Which of the crystals of space group P3m1 has the wanted minimum optical phonon frequency

Calculations in VASP 6.6.1 with PBE give the minimum optical phonon frequency of one candidate at a time. The search covers 11 crystals of space group P3m1. The target is 28.43 cm⁻¹, within 4.00 cm⁻¹.

We start from earlier calculations. They give the following volume per atom for the candidates.

```
candidate   volume per atom (Å³)
ZrCdSbN                     25.2
CdGeAsN                     20.2
ZnSiP2                      19.6
B4AsPN2                      9.4
CdGeSbN                     22.9
CdGePN                      18.8
ZnSiSb2                     28.6
AlBPN                       11.6
GaAl3N4                     10.9
ZnCd2Te2Se                  31.8
MgS                         23.1
```

Among crystals of space group P3m1, a larger volume per atom mostly goes with a lower minimum optical phonon frequency. Earlier results show this. We use it to pick the next candidate.

1. First up: ZrCdSbN, with a minimum optical phonon frequency of 59.67 cm⁻¹.
2. Above target, so the search turns to a larger volume per atom. ZnSiSb2 has 28.6 Å³ and gives 40.08 cm⁻¹.
3. Linear estimate: volume per atom near 30.6 Å³. Of the remaining crystals, ZnCd2Te2Se is closest (31.8 Å³). The calculation gives 28.86 cm⁻¹.

Close enough. This is the crystal with a result near 28.43 cm⁻¹, and no more candidates are needed.